The aim is to find, among 13 films that contain phosphorus, a crystal whose electron affinity is 4.37 eV to within 0.05 eV. Candidates are calculated one after another using PBE+D3(BJ) in SIESTA. The geometries were not optimised in these runs but taken from relaxations performed with PBE.

The table below lists the band gap of each candidate, taken from previous calculations.

| candidate | crystal structure | film | band gap (eV) |
|---|---|---|---|
| Al3GaAs3P(11-20) | R3m | 8.0 Å | 1.22 |
| LiPN2(110) | I-42d | 9.7 Å | 2.88 |
| Ga2In3As3P2(11-20) | R3m | 8.4 Å | 1.22 |
| Al3BP4(010) | Cm | 9.3 Å | 1.49 |
| AlGa2B2P5(11-20) | R3m | 7.2 Å | 0.96 |
| Al4SbAsP2(010) | Cm | 6.1 Å | 0.16 |
| AlIn4As3P2(11-20) | R3m | 6.4 Å | 0.66 |
| In5As3P2(11-20) | R3m | 8.6 Å | 1.09 |
| AlGa2As2P(11-20) | P3m1 | 4.0 Å | 1.89 |
| In5As2P3(010) | Cm | 8.6 Å | 1.18 |
| AlGaPN(11-20) | R3m | 3.5 Å | 2.51 |
| Al4InAs2P3(11-20) | R3m | 8.0 Å | 1.33 |
| Al2GaAsP2(010) | Imm2 | 11.8 Å | 1.07 |

The selection is guided by a trend seen in earlier results for films that contain phosphorus: those with a larger band gap tend to have a smaller electron affinity.

The first candidate is In5As2P3(010), with an electron affinity of 3.81 eV. Being too low, the last result points to a smaller band gap. Al4SbAsP2(010), with 0.16 eV, is calculated next and gives 4.90 eV. A linear estimate places the target at a band gap of about 0.66 eV. The closest remaining choice, AlIn4As3P2(11-20) with 0.66 eV, returns 4.38 eV. This crystal therefore meets the requirement, and the search concludes after three runs.